### The uniaxial stress of LiMnRhO4 (Imma) as a function of strain along [100] under uniaxial stress: work so far

For LiMnRhO4 (Imma), the task is to tune the strain along [100] under uniaxial stress until the uniaxial stress is 3.669 GPa, within 0.400 GPa. Each setting is calculated with PBEsol in Quantum ESPRESSO. The setup allows runs at -2, -1, +1 and +2 % only, and nothing in between.

The search begins at -1 %, with a result of -1.913 GPa.

Our current value was too low. Physics helps here: more stretching needs more tensile stress. That fixes the side of the next setting, +2 %, and the run there gave 3.818 GPa.

This result is inside the tolerance, so the search is complete.

An interpolation between the runs puts the exact value of 3.669 GPa at about +1.92 %.